### Screening of crystals of three elements with respect to minimum direct gap

For a set of 12 crystals of three elements, a candidate with a minimum direct gap of 5.81 eV, within 0.20 eV, was sought. The calculations were performed with VASP 6.6.1 and HSEsol, one candidate at a time. The atomic positions and cell parameters had been optimized with PBE before these calculations were performed.

The mean atomic mass of each candidate, which is already known, is listed in the following table.

| candidate | structure | mean atomic mass (u) |
|---|---|---|
| ZrGeO3 | Amm2 | 42 |
| AlPO4 | I-4 | 20 |
| NaInO2 | R-3m | 42 |
| HfTiO4 | P-4m2 | 48 |
| ScTaO4 | P-4m2 | 48 |
| GaInP2 | P3m1 | 62 |
| TiSiO4 | F-43m | 23 |
| Y3ScO6 | P-3m1 | 41 |
| Cd4HgTe5 | Imm2 | 129 |
| Li5ZrP3 | C2/c | 24 |
| MgSnN2 | P3m1 | 43 |
| ScIn3O6 | R3 | 49 |

Earlier results for crystals of three elements show that those with a higher mean atomic mass mostly have a smaller minimum direct gap. This trend was used to guide the choice of candidates.

The first candidate was Li5ZrP3, for which a minimum direct gap of 1.53 eV was obtained. The result lay below the target. Accordingly, a candidate with a lower mean atomic mass was selected, namely AlPO4 (20 u), which gave 7.45 eV. The value being above the target, the next candidate was TiSiO4, which has a higher mean atomic mass (23 u). It gave 5.89 eV. This crystal matches the target of 5.81 eV within the tolerance and was accordingly taken as the result of the search.